The question was which of 10 crystals that contain bismuth reaches a maximum zone-centre phonon frequency without LO shift of 155 cm⁻¹ within 20 cm⁻¹, and we answered it by calculating one candidate at a time with PET-MAD-S 1.6+D3(BJ) in UPET.

For each candidate the volume per atom is already known from earlier calculations:

```
candidate   structure  volume per atom (Å³)
BiSbTe3          P2/m                  34.0
Bi2IBr             Cm                  38.3
BiSb3Te4S2         Cm                  30.4
GeSnBi4Se8         Cm                  27.8
BiSbBr6            C2                  34.2
TaBiF8           Cmmm                  13.2
AuBiCl4          C2/m                  27.7
BiAsN2F2         C2/c                  15.2
Li2VBiO6           R3                  10.1
InBiSb4Te9         Cm                  32.8
```

Since crystals that contain bismuth with a larger volume per atom have mostly shown a lower maximum zone-centre phonon frequency without LO shift in earlier results, the candidates are chosen with this in mind.

1. Starting with AuBiCl4, we obtain 254 cm⁻¹.
2. Since the result is too high, we chose BiSb3Te4S2, whose volume per atom is larger at 30.4 Å³, and obtained 231 cm⁻¹.
3. The value is above the target, and the next candidate therefore has a larger volume per atom. For InBiSb4Te9, with 32.8 Å³, the result is 176 cm⁻¹.
4. The last two results, taken on a straight line, call for a volume per atom near 33.7 Å³, and the best match remaining, BiSbTe3 with 34.0 Å³, gives 168 cm⁻¹.

The result falls within the tolerance, so this is the crystal the search was looking for.